The task is to find the pressure at which AlPd (CsCl type) has a Fermi velocity of 9.92 ×10⁵ m/s, within 0.01 ×10⁵ m/s. I use revPBE calculations in Quantum ESPRESSO 7.5 for it. The available runs cover 0, 5, 10 and 20 GPa, with nothing in between.

Starting at 0 GPa, I get a value of 9.85 ×10⁵ m/s. A value below the target came from the very first run, which used an extreme setting. Only the settings on the opposite side are left, and 10 GPa is tried next, giving 9.98 ×10⁵ m/s.

A straight line through the last two runs reaches the target at about 5.4 GPa. The nearest setting available is 5 GPa, and it gives 9.92 ×10⁵ m/s. It falls within the tolerance, which ends the search after three runs.